The maximum zone-centre vibration frequency of Te (P3_121) as a function of share of Te replaced by Se

For Te (P3_121), we seek the share of Te replaced by Se at which the maximum zone-centre vibration frequency equals 205 cm⁻¹ within 4 cm⁻¹, using PBEsol calculations in VASP. For reference, the available settings are 0, 16.7, 50, 83.3 and 100 %, and no others.

A first run is made at 100 %. The result is 219 cm⁻¹. A value above the target at the outermost setting leaves settings on one side only. The next, 83.3 %, yields 205 cm⁻¹. That is close enough to the target of 205 cm⁻¹, and the search stops here.